## TiTaSi3Ge (C222): setting the volume per atom by changing the biaxial strain in the (010) plane

The target is a volume per atom of 14.3 Å³ for TiTaSi3Ge (C222), with a tolerance of 0.1 Å³. The biaxial strain in the (010) plane is varied, and each setting is calculated with r2SCAN in VASP. Only the values -4.5, -3, -1.5 and 0 % can be sampled in the calculations.

The first run, at 0 %, gives 14.6 Å³.

The value so far is too high. We know that stretching a crystal usually gives it more volume. The next run therefore used -1.5 %. It gave 14.3 Å³.

This value is close enough to the target. The search is complete after two runs.